The task is to find, among 11 crystals of space group I4_1/amd, one whose minimum direct gap is 3.72 eV within 0.20 eV. Calculations use LDA in SIESTA 5.4.2, one crystal at a time. Known formation energy of the candidates, from earlier calculations, is listed below.

| candidate | formation energy (eV/atom) |
|---|---|
| HfSiO4 | -3.636 |
| SiGe2 | 0.011 |
| TaBO4 | -3.290 |
| NbBO4 | -3.156 |
| HfO2 | -3.944 |
| ScAlN2 | -2.091 |
| ZrHfO4 | -3.970 |
| BSbO4 | -2.008 |
| ZrO2 | -3.847 |
| Si2Ge | 0.010 |
| SiO2 | -3.061 |

The choice is guided by earlier results for crystals of space group I4_1/amd: where the formation energy is higher, the minimum direct gap is mostly smaller. The search starts with NbBO4, which gives 2.74 eV. That is too low, so a crystal with a lower formation energy is next: ZrO2, at -3.847 eV/atom. It gives 4.03 eV. Joining the last two results by a straight line points to a formation energy of about -3.681 eV/atom. Among the rest, HfSiO4, at -3.636 eV/atom, is closest. Its result is 5.73 eV. For HfSiO4, the result moved away from the target. Formation energy does not tell the whole story, so the search continues. Since the last result was too high, a candidate with a higher formation energy was taken. For TaBO4 (-3.290 eV/atom), 3.59 eV was obtained. This is the crystal the search was for, and no further candidate is checked.